The aim is to find the share of Cd replaced by Hg that brings the maximum zone-centre vibration frequency of CdS (wurtzite) to 294.24 cm⁻¹, within 0.60 cm⁻¹. We answer this with PBEsol in VASP 6.6.1. The available settings are limited to 0, 25, 50, 75 and 100 %.

At 50 %, the first calculation yields 292.49 cm⁻¹. The result lies below the target, so we probe 0 % to see which way the value moves. This run gives 296.57 cm⁻¹. The last two runs define a straight line that meets the target at about 29 %. We therefore calculate at 25 %, the nearest option, which gives 294.58 cm⁻¹. At 25 %, the value of 294.58 cm⁻¹ lies within the tolerance, so the search stops here after three runs.